The electron affinity of 10 single layers is calculated one by one with TPSS in VASP 6.6.1 until one comes within 0.1 eV of 4.4 eV. Before these calculations, the structures were relaxed with rev-vdW-DF2. The table below collects the band gap of the candidates, as found in earlier calculations.

```
candidate,band gap (eV)
WTe2,1.118
GeSn3O4,2.910
CoCl2,0.992
Sb2Se3,0.873
SnSb2Te4,0.665
BN,4.811
TlAuI4,0.811
CrBr3,1.867
WMoS4,1.782
GeS,1.694
```

Since earlier results for single layers show that those with a larger band gap mostly have a smaller electron affinity, the band gap of each candidate offered a guide to where its electron affinity would lie. The first result is that of TlAuI4: 5.2 eV. The result lies above the target. The next candidate therefore has a larger band gap: WMoS4, at 1.782 eV, which gives 4.1 eV. The last two results, joined by a straight line, point to a band gap of about 1.517 eV. Running GeS (1.694 eV), the nearest remaining, gives 3.3 eV. Contrary to the rule of thumb, GeS lies further from the target, which shows that the band gap alone does not decide the result. The search goes on. With the value too low, a candidate with a smaller band gap follows. Sb2Se3, whose band gap is 0.873 eV, gives 4.4 eV. The search ends here, as this crystal is the one that was looked for.